**Worked solution: a target ionisation energy among films that contain gallium**

Here I look among 10 films that contain gallium for one with an ionisation energy of 6.160 eV within 0.040 eV, calculating each candidate in turn with LDA in VASP 6.6.1. Here is the band gap of each candidate as known from earlier calculations.

```json
[
  {"candidate": "Ga2Te3(010)", "crystal structure": "Cc", "film": "14.2 Å", "band gap (eV)": 0.423},
  {"candidate": "GaInO3(0001)", "crystal structure": "R-3", "film": "4.7 Å", "band gap (eV)": 1.345},
  {"candidate": "AlGa2In2As5(010)", "crystal structure": "Cm", "film": "6.1 Å", "band gap (eV)": 0.196},
  {"candidate": "Ga3AlAs4(010)", "crystal structure": "Cm", "film": "5.9 Å", "band gap (eV)": 0.781},
  {"candidate": "Al2Ga2In2SbAs5(11-20)", "crystal structure": "–", "film": "8 Å, Sb at the surface", "band gap (eV)": 0.908},
  {"candidate": "Al2Ga3As2P3(11-20)", "crystal structure": "R3m", "film": "5.8 Å", "band gap (eV)": 0.232},
  {"candidate": "Sc3Ga2N5(100)", "crystal structure": "C2/m", "film": "13.9 Å", "band gap (eV)": 0.950},
  {"candidate": "GaAuTe2(11-20)", "crystal structure": "P3m1", "film": "6.6 Å", "band gap (eV)": 0.348},
  {"candidate": "GaN(110)", "crystal structure": "–", "film": "8 Å, Ga at the surface", "band gap (eV)": 1.599},
  {"candidate": "Ga2S3(100)", "crystal structure": "Imm2", "film": "9.1 Å", "band gap (eV)": 1.866}
]
```

Earlier results for films that contain gallium show that those with a larger band gap mostly have a higher ionisation energy. I use this to choose the next candidate.

For GaN(110), my first candidate, I obtain 6.018 eV. Since that falls short, I pick Ga2S3(100), with the larger band gap of 1.866 eV. Its result is 6.161 eV. That matches the target of 6.160 eV within the tolerance, so I stop here.